## Which of the films that contain iron has the wanted maximum atomic spin moment

Target: a maximum atomic spin moment of 2.80 μB, give or take 0.10 μB. Candidates: 10 films that contain iron. Method: LDA in VASP, one crystal per run. All structures were first relaxed with PBEsol. The calculations here then started from them. Here is the density of states near the Fermi level of each candidate, known from earlier calculations:

```
candidate	crystal structure	film	DOS within 0.2 eV of the Fermi level (states/eV per atom)
Fe2Pd7(311)	–	10 Å, Fe at the surface	1.21
V2MnFe(110)	P4/mmm	8.0 Å	0.95
AlGa2Fe4(001)	–	10 Å, Ga at the surface	0.79
GaFe3(110)	Fm-3m	8.0 Å	0.98
Al3Fe2(001)	I4/mmm	14.2 Å	0.81
Fe4Co(001)	I4/mmm	21.1 Å	1.11
Fe3Si(110)	Fm-3m	7.8 Å	0.99
AlIn2Fe4(001)	–	10 Å, In at the surface	0.95
Fe2NiPt(110)	Pmmm	8.5 Å	1.00
FeB(001)	Pnma	4.0 Å	0.58
```

Among films that contain iron, a higher density of states near the Fermi level has mostly gone with a larger maximum atomic spin moment in earlier results, so the search uses that. Starting with FeB(001), we get a maximum atomic spin moment of 2.21 μB. Below target. Next is AlGa2Fe4(001), with a higher density of states near the Fermi level of 0.79 states/eV per atom. Result: 1.98 μB. The result for AlGa2Fe4(001) moved away from the target, against the rule of thumb. So the density of states near the Fermi level is not all that counts. The search goes on. Since that is too low, we pick a crystal with a higher density of states near the Fermi level, namely V2MnFe(110) at 0.95 states/eV per atom. It gives 0.00 μB. V2MnFe(110) moves us away from the target instead of toward it. The density of states near the Fermi level alone does not settle it. We go on searching. Since that is too low, we pick a crystal with a higher density of states near the Fermi level, namely Fe2Pd7(311) at 1.21 states/eV per atom. It gives 3.13 μB. A linear estimate puts the required density of states near the Fermi level at about 1.18 states/eV per atom. Among the remaining crystals Fe4Co(001), at 1.11 states/eV per atom, is nearest. Its result is 2.77 μB. That fits, so the search stops with this crystal after five runs.